# Dependence of the refractive index of CaF2 (fluorite) on share of Ca replaced by Cd

The share of Ca replaced by Cd required for the refractive index of CaF2 (fluorite) to reach 1.505, within a tolerance of 0.009, is located by a series of PBE runs in the unnamed plane-wave code. Only the settings 0, 25, 50, 75 and 100 % were accessible to the calculations.

The search is started at 100 %, where 1.692 is obtained. The value from the first run at an extreme setting was found to be too high, which left settings on one side only. 75 % was taken next and gave 1.639. Since the target has not yet been reached, the setting is moved further in the same direction to 50 %, where 1.591 is obtained. A linear estimate from the last two runs places the target near 5 %, so the closest available setting, 0 %, is used next and yields 1.505. The target of 1.505 is thus met within the tolerance, and no further runs were required.